Which of 15 crystals that contain bromine has a band gap of 5.913 eV, within 0.200 eV? The band gap is calculated for one candidate at a time, with HSE06@PBE in GPAW. The calculations use structures that had previously been relaxed with PBE.

The candidates and their known mean atomic mass are as follows.

```
candidate                   mean atomic mass (u)
NaBr (CsCl type)                            51.4
RbPbBr3 (cubic perovskite)                 106.5
KSrBr3 (P4/mbm)                             73.3
Cs8BaPbBr12 (R-3)                          107.6
Na2BrF (P4/mmm)                             36.2
Cs2SnI4Br2 (Imm2)                          116.9
Li4H3BrO3 (P2_1/m)                          14.4
Rb2PtBr3Cl3 (R3m)                           79.1
Cs4Br3Cl (Cmmm)                            100.9
BiSb2I2Br (P2_1)                           131.0
KAgIBr (R3m)                                88.4
Cs6IBrO2 (P4/mmm)                          103.6
Sr2Br2O (Cmmm)                              70.2
KCaIBr2 (Pmma)                              73.2
CsRbBr2 (R-3m)                              94.5
```

Earlier results for crystals that contain bromine show that those with a higher mean atomic mass mostly have a smaller band gap. This guides the choice of the next candidate.

1. The first candidate is Cs2SnI4Br2, and its band gap comes out as 1.248 eV.
2. Since the value lies below the target, Na2BrF follows, with its lower mean atomic mass of 36.2 u. It yields 5.816 eV.

This crystal is therefore the one that was sought, and the search ends here.